The question addressed is which biaxial strain in the (0001) plane gives GaIn3O6 (R3) a mean nearest-neighbour distance of 2.054 Å to within 0.001 Å. The answer comes from a series of PBE calculations in VASP. Runs are possible only at the following settings: -2.4, -1.6, -0.8 and 0 %.

The search begins at 0 %, where the calculation gives 2.076 Å. The value obtained so far is too high. Because stretching a crystal usually moves its atoms apart, the search moves to -1.6 %, which gives 2.061 Å. Following a straight line through the previous two runs, the target should lie near -2.35 %. The nearest setting that can be used is -2.4 %, and it yields 2.054 Å. This meets the target within the allowed tolerance, and the search ends with three runs in total.